Goal: find which of 10 crystals that contain hafnium comes to a formation energy of -1.345 eV/atom, within 0.100 eV/atom. I ran PBEsol in GPAW, one candidate after another.

The table below lists the mean atomic mass of each candidate, which was already known.

| candidate | structure | mean atomic mass (u) |
|---|---|---|
| HfSnPb2O6 | I4/m | 80.76 |
| Ba4ZrHfTi2O12 | I4/mmm | 55.34 |
| HfTa2 | cubic Laves | 180.13 |
| Hf2Nb3CN4 | Cm | 70.37 |
| Hf3Si2Ge4 | C222 | 98.02 |
| HfSi2Ge3 | I-4m2 | 75.42 |
| ZrHf2TiVN5 | Imm2 | 61.70 |
| Zr3HfO8 | P1 | 48.35 |
| HfTaC | R3m | 123.82 |
| Hf2NO | R-3m | 96.75 |

The choice follows a trend seen earlier among crystals that contain hafnium, where a higher mean atomic mass mostly goes with a higher formation energy. For HfSi2Ge3, the first one I calculated, the formation energy is 0.297 eV/atom. Above the target, so I went to a lower mean atomic mass. Zr3HfO8 (48.35 u) gives -3.558 eV/atom. Drawing a straight line through the last two results points to a mean atomic mass near 63.89 u. I ran ZrHf2TiVN5, with 61.70 u, and got -1.709 eV/atom. From a linear estimate over the last two runs, the mean atomic mass should be about 64.33 u. The closest remaining candidate is Hf2Nb3CN4 at 70.37 u, which gives -1.362 eV/atom. That matches the target of -1.345 eV/atom within the tolerance, so this crystal is the one, found after four runs.